Finding the pressure at which Mg3ZnO4 (Pm-3m) reaches a target change in volume per atom

At which pressure the change in volume per atom of Mg3ZnO4 (Pm-3m) comes to −6.9 %, within 0.3 %, is settled here by calculations with rigid-ion Morse in LAMMPS. Within this work, runs are possible at 5, 10, 15 and 20 GPa and at no other settings.

With 10 GPa as the first setting, the result is −5.0 %. One run does not reveal in which direction a lower value lies, so a second run is made at 20 GPa. The result is −8.8 %.

Drawing a straight line through the last two results puts the target at about 15.0 GPa, so the next run is at 15 GPa, the nearest setting available. It gives −7.0 %. Here the tolerance is met, and the search stops after three runs in total.